## Matching a target density within a set of crystals that contain chromium

The 10 candidates are crystals that contain chromium, and the aim is a density of 10.6 g/cm³ within 0.3 g/cm³. Calculations use PBEsol in the unnamed code, one candidate per run. The candidates, with their known mean atomic mass:

| candidate | mean atomic mass (u) |
|---|---|
| Ta2CrWN2 (P4mm) | 104.3 |
| HfCr4C5 (R-3m) | 44.7 |
| Hf8Cr (I4/mmm) | 164.4 |
| V2CrRh5 (Amm2) | 83.6 |
| Ta4CrRu3N4 (I4mm) | 94.6 |
| Cr2AlB2 (Cmmm) | 30.5 |
| CrMoSi2S2 (P2/m) | 44.7 |
| CrRh3 (Cu3Au type) | 90.2 |
| TaCr3CN3 (P3m1) | 48.9 |
| Ti3Nb2Cr3N8 (Pm) | 37.3 |

Previous results for crystals that contain chromium indicate that a higher mean atomic mass mostly comes with a higher density. Candidates were chosen with this in mind.

1. CrRh3 is calculated first. Its density comes out as 11.5 g/cm³.
2. Since the last value exceeds the target, a candidate with a lower mean atomic mass is chosen. V2CrRh5 (83.6 u) gives 10.6 g/cm³.

This crystal matches the target, so the search is stopped. Total: two runs.